Setting the density of Zn4Cu4AsP3 (P-43m) through the biaxial strain in the (001) plane

For Zn4Cu4AsP3 (P-43m), I look for the biaxial strain in the (001) plane at which the density comes to 6.130 g/cm³, within 0.010 g/cm³, using r2SCAN+rVV10 in the unnamed plane-wave code. Keep in mind that the setup allows -3, -1.5, 0, +1.5 and +3 % and nothing else.

The first run, at 0 %, gives 6.259 g/cm³.

The value so far is too high. Since stretching a crystal usually lowers its density, I move to +3 %, which gives 6.133 g/cm³. It falls within the tolerance, which ends the search after two runs.